### Which share of Te replaced by Se gives RuTe2 (Pa-3) the density we want?

Using PBEsol in the unnamed plane-wave code, I look for the share of Te replaced by Se at which the density of RuTe2 (Pa-3) equals 8.39 g/cm³, within 0.05 g/cm³. For this exercise, runs are possible at 0, 37.5, 50, 75 and 100 % only.

Starting at 37.5 %, I obtain 8.85 g/cm³.

Since the result is too high and one run shows no direction, I add a run at 50 %. It gives 8.77 g/cm³.

The last step went the right way but not far enough, so I go further, to 100 %. This gives 8.30 g/cm³.

Since 50 % and 100 % bracket the target, my next run is at 75 %, in between. It yields 8.53 g/cm³.

Neither 75 % nor 100 % gives a result within the tolerance, although they are neighbours and 8.39 g/cm³ lies between their results. There is no setting in between to try. The closest is 100 %, at 8.30 g/cm³, and a straight line between the two results suggests about 90 %.

I summarize the runs described so far in this table, keeping the order in which they were done.

```
share replaced (%)  density (g/cm³)
37.5                           8.85
50                             8.77
100                            8.30
75                             8.53
```